This section locates the pressure at which the calculated change in volume per atom of Mg2ZnO3 (Pmmm) equals -2.572 %, within 0.100 %. All runs use vdW-DF-C09 in SIESTA 5.4.2. Calculations are available only at 1.5, 3, 4.5 and 6 GPa.

Starting from 3 GPa, the calculation gives -1.785 %. Too high, but a single point leaves the direction open, so a second run follows at 4.5 GPa. It yields -2.532 %. This lies within the tolerance, and the search ends after two runs.